**Finding a target shear modulus among crystals of four elements**

Using SevenNet-0 in SevenNet, we calculate the shear modulus of 12 crystals of four elements one by one until a value of 38.86 GPa, within 2.00 GPa, is found.

We begin from the mean nearest-neighbour distance of the candidates, taken from earlier calculations and given in the table that follows.

```
candidate            mean nearest-neighbour distance (Å)
La6ZnInC2 (P4/mmm)                                 2.817
MnZnCrAl9 (P-6m2)                                  2.599
TiNbAl2Ru4 (P4/mmm)                                2.642
HfTi2NbO8 (C222)                                   2.000
PdRuSiGe (Pmn2_1)                                  2.442
BaCaLi2Zn2 (Amm2)                                  2.995
CaMg2CdTe4 (Cm)                                    2.852
LaCN2F (Cmcm)                                      1.764
La2LuYO6 (Pm)                                      2.258
TiNbAlMo (F-43m)                                   2.773
TiTaVN3 (P-6)                                      2.033
Hf2VWC4 (C2/m)                                     2.186
```

We know from earlier results that, within crystals of four elements, a larger mean nearest-neighbour distance usually comes with a lower shear modulus, and we let this guide the choice.

For MnZnCrAl9, the first candidate, the calculation yields 24.81 GPa.

Since the value is too low, we choose PdRuSiGe, which has a smaller mean nearest-neighbour distance of 2.442 Å. The calculation yields 37.79 GPa.

Since the result falls within the tolerance, the search ends with this crystal.